We look for the strain along [100] under uniaxial stress that brings the minimum direct gap of Al2GaPN2 (P2_1) to 3.518 eV, allowing a deviation of 0.008 eV. The runs are HSE06@PBE calculations carried out in GPAW. The geometries were taken from an earlier relaxation with PBE, a method different from the one used here. Calculations are available only at 0, +1, +2 and +3 %, so the answer has to be chosen from among these settings.

At 0 %, the first run gives a value of 3.604 eV.

We started at one end of the available settings, and the value there is too high. Only the settings on the opposite side can help, so the next run uses +1 % and yields 3.570 eV.

Since the last step helped without reaching the target, we continue in the same direction to +2 %. The result is 3.533 eV.

We are closer but not yet there, so the next run goes further, to +3 %, and gives 3.491 eV.

The target of 3.518 eV lies between the results for +2 % and +3 %, which are neighbouring settings, yet neither result is within the tolerance. The closer of the two is +2 %, with 3.533 eV, and a straight line between the two results reaches the target at about +2.4 %.